Finding the pressure that gives ZnIn2O4 (Pnma) the wanted change in volume per atom

At which pressure does ZnIn2O4 (Pnma) have a change in volume per atom of −2.7 %? We accept a deviation of 0.2 %. The calculations use PBEsol in VASP. Only the settings 1.5, 3, 4.5 and 6 GPa can be used for the runs.

The search starts at 6 GPa, with a result of −5.0 %. The result of the first run, at an end setting, is too low. This leaves settings on one side only. So 4.5 GPa is the next choice. It gives −3.9 %. From the last two runs, a straight line points to about 2.9 GPa. We use 3 GPa, the nearest available setting. The result is −2.7 %. That meets the target of −2.7 %. No more runs are needed.

For reference, the table below lists the runs in the order in which they were carried out.

```json
[
  {"pressure (GPa)": 6, "change in volume (%)": -5.0},
  {"pressure (GPa)": 4.5, "change in volume (%)": -3.9},
  {"pressure (GPa)": 3, "change in volume (%)": -2.7}
]
```